Which of the crystals that contain zirconium comes closest to the wanted formation energy

The goal is a crystal with a formation energy of −1.72 eV/atom, within 0.10 eV/atom, from among 12 crystals that contain zirconium. Each candidate is computed separately using PBE in Quantum ESPRESSO 7.5.

The table lists the mean nearest-neighbour distance of each candidate, taken from earlier calculations.

| candidate | mean nearest-neighbour distance (Å) |
|---|---|
| ZrGe2Sn (P3m1) | 2.80 |
| ZrTaSi2 (Pmm2) | 2.67 |
| Zr2Ti4NbN7 (R-3m) | 2.18 |
| ZrTi3N4 (Cmmm) | 2.14 |
| ZrHf3Ni7Ge6 (R-3m) | 2.54 |
| Zr2TiSiO8 (Cmm2) | 1.91 |
| ZrRu3C (Pm-3m) | 2.21 |
| Zr3VO8 (Immm) | 2.01 |
| ZrTaF6 (Fm-3m) | 2.07 |
| ZrTiNb2O8 (I-42m) | 1.97 |
| ZrHfNbN3 (P3m1) | 2.24 |
| CaZr2PbO6 (P4/mmm) | 2.24 |

In earlier results for crystals that contain zirconium, the mean nearest-neighbour distance and the formation energy mostly rise together: a larger mean nearest-neighbour distance comes with a higher formation energy. The search uses this.

The first candidate is Zr3VO8. Its formation energy comes out as −3.07 eV/atom. To raise the value, a candidate with a larger mean nearest-neighbour distance is taken: ZrHfNbN3, at 2.24 Å. The result is −1.50 eV/atom. A straight line through the last two results puts the target at a mean nearest-neighbour distance of about 2.21 Å. Of the remaining candidates, ZrRu3C is nearest, with 2.21 Å. It gives −0.35 eV/atom. The result for ZrRu3C moved away from the target, against the rule of thumb. The mean nearest-neighbour distance is evidently not all that counts. The search continues. A value above the target calls for a smaller mean nearest-neighbour distance. The choice is ZrTaF6, whose mean nearest-neighbour distance is 2.07 Å, and its result is −2.86 eV/atom. Joining the last two results by a straight line gives a mean nearest-neighbour distance of about 2.13 Å for the target. ZrTi3N4, whose mean nearest-neighbour distance is 2.14 Å, is the nearest remaining choice and gives −1.70 eV/atom. This crystal is the one sought, and the search ends.